A search among crystals of four elements for a given effective hole mass

The goal is an effective hole mass of 0.470 mₑ, within 0.060 mₑ. We test 13 crystals of four elements one by one, using PBE in VASP.

Earlier calculations give the minimum direct gap of each candidate:

| candidate | structure | minimum direct gap (eV) |
|---|---|---|
| Zn4Te2SeS | R3m | 0.377 |
| ZnAlInS4 | R3m | 1.377 |
| LuTa2BiSe8 | Cm | 0.714 |
| Li2Nb2PbO7 | I4/mmm | 2.205 |
| Al3InAs2P2 | Pm | 1.164 |
| NaSc2AgO4 | C2/m | 2.751 |
| YScGaN3 | Pm | 1.119 |
| ScAlGaN3 | I4mm | 0.851 |
| ZnCd3Te2Se2 | Cm | 0.405 |
| K2SrSnCl6 | P4/mmm | 1.723 |
| Sc2Sb2Te5Se | Pm | 0.915 |
| ZnCd4HgS6 | Cm | 0.788 |
| CaCdSeS | Pmm2 | 1.775 |

This trend holds for crystals of four elements in earlier results: a larger minimum direct gap mostly means a larger effective hole mass. It guides the next choice.

We start with ZnAlInS4. It gives 0.991 mₑ. Too high, so a crystal with a smaller minimum direct gap is tried: ZnCd4HgS6, at 0.788 eV, which gives 0.256 mₑ. By a straight line through the last two points, the target lies near a minimum direct gap of 0.959 eV. We take Sc2Sb2Te5Se, with 0.915 eV, and obtain 0.506 mₑ. This crystal matches the target of 0.470 mₑ. No further candidates are needed.